The aim is to find the biaxial strain in the (0001) plane at which the volume per atom of HfMoN2 (P-3m1) reaches 10.64 Å³, within 0.02 Å³, using LDA calculations in VASP 6.6.1. We can run the calculations at -1, 0, +1 and +2 %, and at no other settings.

The search begins at 0 %, which gives 10.49 Å³.

Our value at this stage is too low, and stretching a crystal usually gives it more volume. The next setting is therefore +1 %, with a result of 10.64 Å³.

With this result inside the tolerance, no further runs are needed.